Of 13 crystals that contain phosphorus, which reaches a longitudinal speed of sound of 6.8 km/s (tolerance 0.1 km/s)? Each candidate is calculated in turn with PET-OMat-S in UPET 0.3.1. Volume per atom of each candidate, from earlier calculations:

\begin{tabular}{lrr}
\hline
candidate & structure & volume per atom (Å³) \\
\hline
Al4SbAsP2 & Amm2 & 23.7 \\
Al5GaAsP5 & Pmm2 & 21.3 \\
CdP2O6 & P-31m & 10.1 \\
Al3In2Sb4P & R3m & 30.6 \\
Al3Ga3As5P & P3m1 & 23.2 \\
WMoP2O10 & P4mm & 12.1 \\
Al2Ga6AsP7 & P3m1 & 21.2 \\
AlBP2 & P3m1 & 16.1 \\
Nb3VP4 & Pmm2 & 15.6 \\
Ga5Sb4P & R3m & 28.1 \\
Zr2PC & P-3m1 & 15.7 \\
NbP & rock salt & 16.5 \\
MgGeP2 & I-42d & 22.6 \\
\hline
\end{tabular}

Among crystals that contain phosphorus, those with a larger volume per atom have mostly had a lower longitudinal speed of sound in earlier results. The choice follows this trend.

First run on MgGeP2: 6.1 km/s. Since the value is below the target, Al2Ga6AsP7 follows, with its smaller volume per atom of 21.2 Å³. It gives 6.1 km/s. Being below the target, this result points to a crystal with a smaller volume per atom. NbP, whose volume per atom is 16.5 Å³, gives 6.8 km/s. This crystal is the one sought. Search complete.